We want to know the pressure at which LiSb3O8 (P2_1/c) has a minimum direct gap of 1.397 eV, to within 0.020 eV. The runs below were done with PBEsol in VASP. Calculations are available only at the following settings: 0, 3, 6 and 9 GPa.

We start at 0 GPa, which gives 1.129 eV. The first run was made at an extreme setting, and the result was below the target. Only one side of the range is left to try. With 3 GPa the value is 1.259 eV.

A linear estimate from the last two runs puts the target near 6.2 GPa. We use the closest available setting, 6 GPa, and get 1.387 eV. This is within the tolerance, so the search stops here.